**SiSnC2 (R3m): setting the bulk modulus by changing the share of Si replaced by Ge**

This search looks for the share of Si replaced by Ge at which the bulk modulus of SiSnC2 (R3m) comes to 153.17 GPa, within 0.80 GPa. Each run uses PET-OMAD-S in UPET. Only the values 0, 33.3, 66.7 and 100 % can be sampled in the calculations.

The starting point is 100 %. It gives 147.77 GPa.

Run one used the outermost setting, and the value came out too low. The remaining settings are all on one side. The search moved to 33.3 %. This run gave 157.74 GPa.

A linear estimate from the last two runs puts the target near 64 %. The closest setting is 66.7 %. It gives 152.67 GPa.

The value is within the tolerance. No further runs are needed. The search took three runs.

Below is the full list of runs, in the order in which they were made.

```
share replaced (%)	bulk modulus (GPa)
100	147.77
33.3	157.74
66.7	152.67
```